### Search among crystals of two elements for a target band gap

The task is to find which of 11 crystals of two elements has a band gap of 7.4 eV, within 0.2 eV. The band gap is calculated for one candidate at a time, with HSE03 in VASP.

For every candidate, the mean atomic mass is already known. It is given in the table below.

```
candidate     structure  mean atomic mass (u)
BAs         zinc blende                  42.9
MgS            wurtzite                  28.2
K2S        antifluorite                  36.8
AgI           rock salt                 117.4
SiO2              I-42d                  20.0
K2Se       antifluorite                  52.4
CaO           rock salt                  28.0
BeS         zinc blende                  20.5
NaF           rock salt                  21.0
AlN         zinc blende                  20.5
MgS         zinc blende                  28.2
```

Among crystals of two elements, a higher mean atomic mass mostly goes with a smaller band gap. The search uses this to pick candidates.

A first calculation for MgS (wurtzite) yields a band gap of 4.3 eV. The result is too low. So the search turns to a lower mean atomic mass. The choice is SiO2, at 20.0 u. Its result is 7.4 eV. The result matches the target of 7.4 eV within the tolerance. The search ends with this crystal.